# Si7Ge (Cmm2): mean nearest-neighbour distance controlled by pressure

Target: a mean nearest-neighbour distance of 2.352 Å ± 0.003 Å for Si7Ge (Cmm2). Setting varied: pressure. Method: PBE, run in GPAW 26.7.0. Runs are possible only at the following settings: 0, 1.5, 3 and 4.5 GPa.

First run: 0 GPa, giving 2.372 Å. So far the value is too high, and pressure usually brings the atoms closer together. Hence the next run uses 3 GPa. Result: 2.343 Å. A straight line through the last two runs reaches the target at about 2.1 GPa. The nearest available setting is 1.5 GPa, which gives 2.357 Å. Result: no setting qualifies. The neighbours 1.5 GPa and 3 GPa bracket 2.352 Å without reaching the tolerance. 1.5 GPa is nearer, with 2.357 Å. On a straight line between them, 2.352 Å is reached at about 2.0 GPa.